# The maximum instantaneous d-shell moment of crystals that contain tellurium and the choice of a suitable crystal

Using PBEsol+DMFT in w2dynamics, the maximum instantaneous d-shell moment is calculated for one candidate after another, in order to find which of 9 crystals that contain tellurium reaches 1.99 μB within 0.09 μB. All calculations use crystal structures that had previously been relaxed with PBEsol. The DMFT results are for the paramagnetic state at 600 K.

The table below lists the maximum lasting d-shell moment of each candidate, as obtained in earlier calculations.

```
candidate     structure  max. lasting moment of a d shell (μB)
Mn2GaAgTe4        I-42m                                    4.3
FeTe          rock salt                                    2.4
GaFe2AgTe4           C2                                    2.7
MnTe        zinc blende                                    4.2
MgNi2Te3         P6_322                                    0.2
GaFe2AgTe4         Aem2                                    2.7
MnGaInTe4           I-4                                    4.8
GaFe2AgTe4         Fmm2                                    2.8
GaFe2AgTe4           P1                                    2.7
```

Among crystals that contain tellurium, a larger maximum lasting d-shell moment has in earlier results mostly gone with a larger maximum instantaneous d-shell moment, and the search is guided accordingly.

The first candidate is GaFe2AgTe4 (P1), whose maximum instantaneous d-shell moment comes out as 2.87 μB. To lower the result, the search moves to a smaller maximum lasting d-shell moment: FeTe, with 2.4 μB, gives 2.64 μB. The result lies above the target. The next choice is therefore MgNi2Te3, whose maximum lasting d-shell moment of 0.2 μB is smaller. Its result is 0.99 μB. Since the required maximum lasting d-shell moment should lie between 0.2 μB and 2.4 μB, as the results and the guiding rule indicate, and since no untried candidate has a maximum lasting d-shell moment in that interval, the search closes without a result. The closest value found was FeTe's, 2.64 μB.